### Reaching a set minimum direct gap in LiNbF6 (R-3) by adjusting the biaxial strain in the (0001) plane

For LiNbF6 (R-3), the biaxial strain in the (0001) plane is varied until the minimum direct gap reaches 5.46 eV within 0.01 eV. Each run is a PBE calculation in GPAW 26.7.0. At present, the runs are limited to -3, -2, -1 and 0 %.

Starting at 0 % gives a value of 5.40 eV. With the first run at an extreme setting and a result below the target, there is no room to go further out. The search continues with −1 % and obtains 5.43 eV. Drawing a straight line through the last two results puts the target near −2.0 %. The closest setting on offer, −2 %, gives 5.46 eV. This is within the tolerance, so the search ends here.